Which of these 11 crystals of three elements reaches a Debye temperature of 342 K, to within 9 K? Candidates were calculated one by one, WC in GPAW 26.7.0.

The table lists the volume per atom for each candidate, from previous calculations.

| candidate | structure | volume per atom (Å³) |
|---|---|---|
| Al3As2P | P3m1 | 22.092 |
| MgTiO3 | cubic perovskite | 11.044 |
| LaAlGa | P-6m2 | 23.976 |
| Al4As3P | Amm2 | 22.295 |
| GaAlSb2 | P-4m2 | 28.812 |
| ScPdP | half-Heusler | 17.441 |
| ZrCoP | half-Heusler | 15.006 |
| ScNiBi | half-Heusler | 19.558 |
| Al2SbAs | P-4m2 | 25.896 |
| Al3P2N | P3m1 | 16.884 |
| ScNiP | half-Heusler | 14.809 |

Previous results for crystals of three elements say that a larger volume per atom mostly means a lower Debye temperature, at least within this group. The search relies on that.

Starting with Al4As3P, the Debye temperature comes out as 409 K. The result is too high. LaAlGa, whose volume per atom is 23.976 Å³ and so larger, gives 345 K. This crystal meets the target within the tolerance. Total: two runs.